Calculations with r2SCAN, run in VASP 6.6.1, are used to find the biaxial strain in the (001) plane that brings the mean nearest-neighbour distance of Ti4VCN4 (Immm) to 2.087 Å, allowing 0.001 Å either way. Any answer has to come from a short list, since runs are available at -1.5, -1, -0.5 and 0 % and nowhere in between.

The first run, at -1.5 %, gives 2.076 Å. At this point the value is too low. It is well established that stretching a crystal usually moves its atoms apart, so -0.5 % is the sensible next step. It gives 2.095 Å. A linear estimate from the last two runs points to roughly -0.92 %, so the next run is at -1 %, the nearest available, giving 2.087 Å. That is within the tolerance, so the search stops here.